The question was at which thickness of a film with (11-20) faces the band gap of GaAlAs2 (R3m) reached 1.25 eV, within 0.04 eV. It was answered with MS2 calculations in GPAW 26.7.0. The calculations used structures previously relaxed with PBEsol. Runs were available for 4, 8, 12.1 and 16.1 Å, and only for these.

At 16.1 Å, the starting point, the result was 1.14 eV.

The value from the first run was too low. That run had used an extreme setting, so all remaining settings lay on one side of it, and 12.1 Å came next, giving 1.15 eV.

A further step in the same direction, to 8 Å, gave 1.26 eV.

The search ended here, since the result was within the tolerance.